**A worked search through crystals that contain gold for a given mean nearest-neighbour distance**

Among 11 crystals that contain gold, the one with a mean nearest-neighbour distance of 2.70 Å is to be found, to within 0.04 Å. The candidates are calculated one at a time in SevenNet with SevenNet-0.

Before the search is started, the mean atomic mass is known for every candidate, as shown below.

```
candidate,structure,mean atomic mass (u)
NdAuPb,P-3m1,182.8
AuBS2,P3m1,68.0
La2Al6AuPt,Cm,83.2
LuAu,CsCl type,186.0
TiAuPd,Cmme,117.1
YAuSn,P6_3mc,134.9
AlAuO3,C2/c,54.4
TiCu2Au,F-43m,93.0
Li2Mg3Au,P-3m1,47.3
InAuS,Cmme,114.6
Al2Cu2Ag2Au3,P3m1,109.7
```

Earlier results for crystals that contain gold show that those with a higher mean atomic mass mostly have a larger mean nearest-neighbour distance. This is used to guide the choice of the next candidate. To begin with, the mean nearest-neighbour distance of LuAu is calculated. It is 3.06 Å. This result is too high, so a crystal with a lower mean atomic mass is chosen next: YAuSn, whose mean atomic mass is 134.9 u. It gives 2.89 Å. A linear estimate from the last two results gives a mean atomic mass of about 77.8 u for the target. Among those left, La2Al6AuPt is nearest with 83.2 u. It gives 2.65 Å. From the last two results, a straight line suggests a mean atomic mass of about 94.0 u. The candidate closest to this is TiCu2Au, with 93.0 u, and a value of 2.67 Å is found. The target, 2.70 Å, is met within the tolerance, so the search ends with this crystal after four runs.